Searching over the biaxial strain in the (0001) plane for a wanted volume per atom of NaInSe2 (R-3m)

At which biaxial strain in the (0001) plane does the volume per atom of NaInSe2 (R-3m) reach 23.8 Å³, within 0.1 Å³? We answer this with calculations using PET-MAD-S 1.6+D3(BJ) in UPET. Only a fixed set of settings is available. These are 0, +1.2, +2.4 and +3.6 %.

A first run at +2.4 % gives 24.2 Å³. So far the result is too high. Since stretching a crystal usually gives it more volume, we move to +1.2 %. The result is 23.8 Å³. The tolerance is met. The search took two runs in total.